**Screening of crystals of space group P-3m1 for a specified product of resistivity and mean free path**

Among 12 crystals of space group P-3m1, a crystal with a product of resistivity and mean free path of 9.203 ×10⁻¹⁶ Ω m², within 0.300 ×10⁻¹⁶ Ω m², was sought by calculating the product of resistivity and mean free path of one candidate after another with PBEsol in the unnamed plane-wave code. The table below lists the candidates together with their volume per atom, taken from earlier calculations.

```
candidate,volume per atom (Å³)
CaSi2Ge2,20.7
CuPdSn2,19.0
Al3NiRh2,12.8
Al2Ni,13.5
AlAg,16.3
Zr2NbCN2,11.6
HfNb2C3,11.4
LiTiS2,15.3
ZrHf2CN2,11.8
ZrTa2C3,11.5
LaCd2Ge2,24.1
HfNb2CN2,11.0
```

Among crystals of space group P-3m1, a larger volume per atom has in earlier results mostly gone with a larger product of resistivity and mean free path, which served as a guide in choosing the next candidate.

The initial candidate, CaSi2Ge2, has a calculated product of resistivity and mean free path of 20.619 ×10⁻¹⁶ Ω m². The result lies above the target, and the search moves to a smaller volume per atom. For HfNb2CN2 (11.0 Å³) the calculation yields 7.551 ×10⁻¹⁶ Ω m². A straight line through the last two results puts the target at a volume per atom of about 12.2 Å³. Of the remaining candidates, ZrHf2CN2 comes closest with 11.8 Å³, and it gives 8.750 ×10⁻¹⁶ Ω m². The result lies below the target, and the search moves to a larger volume per atom. For Al3NiRh2 (12.8 Å³) the calculation yields 9.361 ×10⁻¹⁶ Ω m². This crystal is therefore the one that was sought, and the search ended there.